# Tuning the density of ZrO2 (P2_1/c) through the strain along [100] under uniaxial stress

For ZrO2 (P2_1/c), the strain along [100] under uniaxial stress is varied until the density reaches 5.789 g/cm³ within 0.005 g/cm³. Each run is a PBEsol calculation in VASP. The data set covers -1.2, 0, +1.2 and +2.4 % and no intermediate settings.

The first run, at +1.2 %, gives 5.822 g/cm³.

So far the result is too high, and stretching a crystal usually lowers its density. This points to +2.4 % as the next setting. It gives 5.789 g/cm³. That result is close enough to 5.789 g/cm³, and the search stops after two runs.